The search looks among 13 crystals of four elements for one with an effective hole mass of 1.83 mₑ ± 0.07 mₑ. Candidates are calculated one by one with RPBE in SIESTA. The table below lists the band gap of every candidate, taken from earlier calculations.

```
candidate          band gap (eV)
Zn3Be3Se5S (P3m1)          2.138
Mg2ZnCdO4 (P4mm)           0.748
RbPb2PBr2 (P-6m2)          0.392
TiSi2SnO8 (Pmmm)           1.153
ZnBe3Te3S (R3m)            2.124
La2InBiO6 (P-6m2)          1.440
KHf2BiO6 (Amm2)            3.205
BeCdSeS (P3m1)             1.102
KYHf2O6 (Amm2)             3.984
Al2GaInO6 (R3)             2.705
Li2ZnGe2O6 (P2)            2.623
LaGa2BiO6 (R32)            2.291
Si2GeSnO8 (Pmmm)           1.197
```

Earlier results show a trend for crystals of four elements. Those whose band gap is larger mostly have a larger effective hole mass, and this guides the selection.

The first candidate is ZnBe3Te3S, with an effective hole mass of 0.31 mₑ. That is too low, so a crystal with a larger band gap comes next: KHf2BiO6, with a band gap of 3.205 eV. It gives 1.84 mₑ. The search therefore ends: this is the crystal sought.